At what share of In replaced by Al does the longitudinal speed of sound of InN (wurtzite) reach 6.66 km/s, to within 0.40 km/s? We answer this with MACE-MPA-0 calculations in MACE 0.3.16. Calculations are available only at 0, 16.7, 66.7, 83.3 and 100 %, so the answer has to be one of these settings.

The first run, at 100 %, gives 10.00 km/s.
The first run used a setting at the end of the available range, and its result was too high. Only settings on one side therefore remain, and the next to try is 83.3 %, which gives 8.73 km/s.
The linear estimate from the last two runs is about 56 %. The nearest setting we can use is 66.7 %, giving 7.86 km/s.
That was in the right direction but fell short, so the next run is at 16.7 %, further along, which gives 5.66 km/s.
The target of 6.66 km/s lies between the results for 16.7 % and 66.7 %, which are neighbouring settings, but neither result is within the tolerance. The closer of the two is 16.7 %, at 5.66 km/s. A straight line between them would reach the target at about 39 %.